Search among sheets that contain niobium by in-plane Young's modulus

Among 8 sheets that contain niobium, the aim is an in-plane Young's modulus of 85.2 N/m within 2.0 N/m. Candidates are calculated one after another with PBE in VASP 6.6.1. The table below lists the mean nearest-neighbour distance of each candidate, taken from earlier calculations.

```
candidate  mean nearest-neighbour distance (Å)
NbTeS                                   2.5909
NbReS4                                  2.4109
Nb2SeS3                                 2.4998
NbSeS                                   2.5233
NbTe2                                   2.8138
NbMoS4                                  2.4373
NbWSeS3                                 2.4537
NbMoTe4                                 2.7823
```

Earlier results for sheets that contain niobium show that those with a larger mean nearest-neighbour distance mostly have a lower in-plane Young's modulus. This guides the choice of candidates.

The search begins with NbTeS, which gives 78.0 N/m.

Since the result is too low, the next candidate has a smaller mean nearest-neighbour distance. NbSeS, with 2.5233 Å, gives 84.9 N/m.

With this crystal found, the search is complete after two runs.